Search over biaxial strain in the (001) plane for a chosen in-plane stress of Co6Pd (C2/m)

At which biaxial strain in the (001) plane does the in-plane stress of Co6Pd (C2/m) come to -7.1 GPa, within 0.9 GPa? This was determined from PBEsol calculations in VASP. Runs can only be performed at the following settings: -2.4, -1.2, +1.2 and +2.4 %.

The initial run was done at -2.4 % and yields -8.8 GPa. The value so far is too low. Since more stretching needs more tensile stress, the next run uses +1.2 %, which gives 3.8 GPa. The results at -2.4 % and +1.2 % bracket the target. A run at -1.2 %, between the two, yields -4.3 GPa. Neither -2.4 % nor -1.2 % gives a result within tolerance, although the target of -7.1 GPa lies between them and no setting exists in between. The nearer of the two is -2.4 %, at -8.8 GPa. Interpolating linearly, the target would be reached at about -1.9 %.